# Status of the search among point defects in crystals that contain tin for a wanted change in volume per atom

My aim is a crystal among 13 point defects in crystals that contain tin with a change in volume per atom of −3.1 %, give or take 0.2 %. I run GFN1-xTB calculations in tblite for one candidate after another.

Here are the known values of the distance to the site's neighbours for the candidates, taken from earlier calculations.

| candidate | crystal structure | defect | mean distance to neighbours (Å) |
|---|---|---|---|
| Si3Ge6Sn | R3m | Ga-doped, cell of 30 atoms | 2.559 |
| Ge2Sn | P-3m1 | B-doped, cell of 24 atoms | 2.275 |
| Si3GeSn | R3m | P-doped, cell of 30 atoms | 2.517 |
| Ge11Sn5 | Pmm2 | Ga-doped, cell of 32 atoms | 2.554 |
| Si6Ge5Sn | P3m1 | 16.7% Ga | 2.542 |
| SiGe4Sn | P3m1 | P-doped, cell of 24 atoms | 2.469 |
| Si4Ge3Sn | Pmm2 | 25% P, +4.5% biaxial strain in the (010) plane | 2.520 |
| Si5Ge2Sn5 | Pmm2 | As-doped, cell of 24 atoms | 2.558 |
| SiGe5Sn2 | P3m1 | 25% Sb | 2.647 |
| Si5GeSn4 | R3m | 20% P | 2.499 |
| Si5Ge3Sn2 | R3m | Sb-doped, cell of 30 atoms | 2.706 |
| SiGeSn2 | R3m | Bi-doped, cell of 28 atoms | 2.685 |
| Mo6SnS8 | R-3 | 12.5% Se | 2.608 |

To choose the next candidate, I relied on earlier results for point defects in crystals that contain tin: in these, a larger distance to the site's neighbours mostly comes with a larger change in volume per atom. The first calculation, for SiGe5Sn2 with 25% Sb, gives 0.4 %. The value is above the target. I therefore chose Si5GeSn4 with 20% P, with its smaller distance to the site's neighbours of 2.499 Å, and got −0.6 %. Above target, so the next candidate is B-doped Ge2Sn, with a smaller distance to the site's neighbours of 2.275 Å. It gives −3.7 %. The value is below the target. I therefore chose P-doped SiGe4Sn, with its larger distance to the site's neighbours of 2.469 Å, and got −2.2 %. After four runs, I have not found the crystal I was looking for. From the results so far and the rule behind the search, it should have a distance to the site's neighbours between 2.275 Å and 2.469 Å, but none of the candidates I have not yet tried falls in that range. The closest result was that of B-doped Ge2Sn, at −3.7 %.